Searching crystals that contain tin for a given effective hole mass

Here the task is to find, among 15 crystals that contain tin, a crystal whose effective hole mass is 2.954 mₑ, with a tolerance of 0.100 mₑ. Each candidate is calculated separately with rVV10, running the unnamed code. Earlier calculations give me the minimum direct gap for each candidate, as follows.

| candidate | structure | minimum direct gap (eV) |
|---|---|---|
| SnPb2I6 | P-3m1 | 1.78 |
| GeSnF4 | P2_1 | 4.07 |
| SnS2 | CdI2 type | 1.15 |
| GeSnBi4Te8 | P-1 | 0.41 |
| BaSnO2 | Cmc2_1 | 1.36 |
| Sn2S3 | Pnma | 0.56 |
| GeSnBi4Te8 | C2/m | 0.40 |
| MgSnO2 | P4mm | 1.98 |
| SnH20Se2C8Cl4 | P2_1/c | 2.26 |
| TaSn2BiO6 | Pmm2 | 1.65 |
| Si4Sn4Te9S3 | P1 | 0.98 |
| PtSn2Se3S3 | Cm | 0.93 |
| Pt2Sn3S10 | C2/m | 1.10 |
| TiSn3Se3S5 | P3m1 | 0.37 |
| GeSnTeSe | Pm | 0.43 |

For crystals that contain tin, I know from earlier results that the effective hole mass mostly rises with the minimum direct gap. Where I need a larger effective hole mass, I pick a candidate whose minimum direct gap is larger.

1. The first candidate is SnH20Se2C8Cl4. It gives 2.767 mₑ.
2. Too low, then. I move to GeSnF4, whose minimum direct gap is larger at 4.07 eV, and get 3.012 mₑ.

This is near enough to 2.954 mₑ, and I take this crystal as the one sought.